## Biaxial strain in the (010) plane as a handle on the strain normal to the plane of GaAl3N4 (Pm)

We look for the biaxial strain in the (010) plane at which GaAl3N4 (Pm) has a strain normal to the plane of -1.16 %, within 0.10 %, using PBEsol in the unnamed code. The set of possible settings is limited to -2, -1, +1 and +2 %.

The first run, at -2 %, gives 1.43 %. Our value is too high. It is known that a crystal that is stretched in a plane usually gets thinner across it. Following that, we try -1 % and obtain 0.67 %. A straight line through the two latest results hits the target at about +1.4 %. The closest setting is +1 %, with a result of -0.60 %. A linear estimate from the last two runs puts the target near +1.9 %. We run at +2 %, the closest setting available, and get -1.13 %. This is within the tolerance, so the search ends here.